The aim of this search is to find the biaxial strain in the (001) plane at which the band gap of ScInN2 (P-4m2) reaches 1.20 eV, within 0.01 eV. Each setting is checked by a calculation with PBEsol in FLEUR MaX-R8.1. The available settings are -2, -1, 0, +1 and +2 %, and runs at any other setting are not possible.

The search begins at 0 %, where the calculation gives 1.26 eV. The value lies above the target. Since one run alone does not reveal the direction, a second run is made at +2 %, which gives 1.31 eV. From the last two points, a linear estimate places the target at roughly -2.4 %. The run at -2 %, the closest setting on offer, returns 1.20 eV. The result is within the tolerance, so the workflow accepts it and stops the search.

All of these runs are collected in the following table, in the sequence in which they were carried out.

```
strain (%)  band gap (eV)
0                    1.26
2                    1.31
-2                   1.20
```